# Screening of films that contain sodium for a target surface energy

From 10 films that contain sodium, a crystal with a surface energy of 0.111 J/m², within 0.020 J/m², was sought. Each candidate was calculated individually with PET-OMat-S in UPET.

The mean nearest-neighbour distance of each candidate, known from earlier calculations, is listed below.

| candidate | crystal structure | film | mean nearest-neighbour distance (Å) |
|---|---|---|---|
| Na3P(10-10) | P6_3/mmc | 12.8 Å | 2.77 |
| Ba3NaN(11-20) | P6_3/mmc | 16.7 Å | 3.03 |
| Cs2NaInCl6(110) | Fm-3m | 7.4 Å | 2.77 |
| Na4AgCl5(100) | Immm | 8.0 Å | 2.68 |
| Na2Te(110) | antifluorite | 15.5 Å | 3.12 |
| NaZnSb(100) | P4/nmm | 6.6 Å | 2.85 |
| NaGeN(11-20) | P6_3mc | 4.7 Å | 2.03 |
| Na5BrCl4(11-20) | R-3m | 8.0 Å | 2.74 |
| NaBeAs(11-20) | P6_3/mmc | 3.8 Å | 2.32 |
| NaYInAg(110) | P4mm | 5.1 Å | 3.02 |

Among films that contain sodium, earlier results showed that the surface energy was mostly lower where the mean nearest-neighbour distance was larger, and candidates were chosen accordingly.

The initial candidate, NaGeN(11-20), gave a surface energy of 0.660 J/m².

The next candidate, NaZnSb(100), was chosen for its larger mean nearest-neighbour distance of 2.85 Å, because the previous value was too high. It gave 0.303 J/m².

The value was above the target. A crystal with a larger mean nearest-neighbour distance, Ba3NaN(11-20) at 3.03 Å, was calculated next and yielded 0.104 J/m².

With this result, the crystal that was looked for had been found.